Finding the share of In replaced by Al at which ScInN2 (Cm) reaches a target lattice parameter a

Using UPET with PET-MAD-S 1.6+D3(BJ), we search for the share of In replaced by Al that gives ScInN2 (Cm) a lattice parameter a of 15.819 Å, accepting any result within 0.070 Å of this value. Runs are available at 0, 33.3, 66.7 and 100 % and at no other setting.

The search opens with a run at 66.7 %, which gives 15.952 Å.

The result lies above the target. One run alone does not reveal the direction in which to move, so we try 0 % next and obtain 16.656 Å.

Because the change took the value further from the target, the search turns to 100 %, on the other side, which yields 15.607 Å.

The target of 15.819 Å is bracketed by the results for 66.7 % and 100 %, two neighbouring settings, but both remain outside the tolerance. Of the two, 66.7 % comes closest with 15.952 Å. Linear interpolation suggests that the target would be met at about 80 %.